The aim here is to find the pressure at which Mg2SiGeN4 (I-4) has a density of 4.028 g/cm³, to within 0.010 g/cm³. The runs were done with PBEsol in VASP 6.6.1. Bear in mind that we can only look at 0, 2.5, 5 and 10 GPa, since those are the settings for which runs can be done here.

A first calculation at 5 GPa yields 3.928 g/cm³. The value so far is too low. Since pressure raises the density, the next setting to try is 10 GPa, which gives 4.033 g/cm³. The search is finished: the result lies within the tolerance, reached in two runs.